### Which of the crystals that contain antimony has the wanted density of states near the Fermi level

Which of 13 crystals that contain antimony has a density of states near the Fermi level of 0.63 states/eV per atom, within 0.02 states/eV per atom? We calculated the density of states near the Fermi level one candidate at a time with TPSS in VASP. The geometries used here come from earlier relaxations with r2SCAN.

The candidates and their known mean atomic mass are as follows.

<table>
<tr><th>candidate</th><th>mean atomic mass (u)</th></tr>
<tr><td>In2AuSn2Sb (R3m)</td><td>130.97</td></tr>
<tr><td>Cd2SbBr (R-3m)</td><td>106.62</td></tr>
<tr><td>CaZnGeSb2 (P-6m2)</td><td>84.32</td></tr>
<tr><td>AlB3Sb2N2 (Cm)</td><td>41.37</td></tr>
<tr><td>MgZnGeSb2 (P-6m2)</td><td>81.17</td></tr>
<tr><td>Zr2AlRh4Sb (R-3m)</td><td>92.85</td></tr>
<tr><td>WMoSbP3 (Cm)</td><td>82.41</td></tr>
<tr><td>GeSb2Te2Se2 (R-3m)</td><td>104.18</td></tr>
<tr><td>BiSbSe3 (Immm)</td><td>113.53</td></tr>
<tr><td>BiSbTe3 (Immm)</td><td>142.71</td></tr>
<tr><td>Ba4BiSb (I4mm)</td><td>146.68</td></tr>
<tr><td>SbO2 (P4_2/mnm)</td><td>51.25</td></tr>
<tr><td>CuSbS2 (R3m)</td><td>62.36</td></tr>
</table>

Among crystals that contain antimony, a higher mean atomic mass has mostly gone with a higher density of states near the Fermi level in earlier results, and this guides which candidate to try.

For GeSb2Te2Se2, the first candidate, the density of states near the Fermi level is 0.47 states/eV per atom.

As this falls short of the target, we moved to BiSbTe3, a crystal with a higher mean atomic mass (142.71 u), which gives 0.64 states/eV per atom.

That is close enough to the target, 0.63 states/eV per atom, and the search ends with this crystal after two runs.